Which biaxial strain in the (001) plane gives TiNbSi4 (Pmma) a mean nearest-neighbour distance of 2.42 Å? We accept any result within 0.01 Å. To find out, we run PBEsol calculations in Quantum ESPRESSO 7.5. Keep in mind that only a few settings are available. They are -4.5, -3, -1.5 and 0 %.

The first run is at -3 %. It gives 2.44 Å.

The current value is too high. Here the physics helps, since stretching a crystal usually moves its atoms apart. The next setting is therefore -4.5 %. It gives 2.42 Å. This value lies within the tolerance. The search ends after two runs.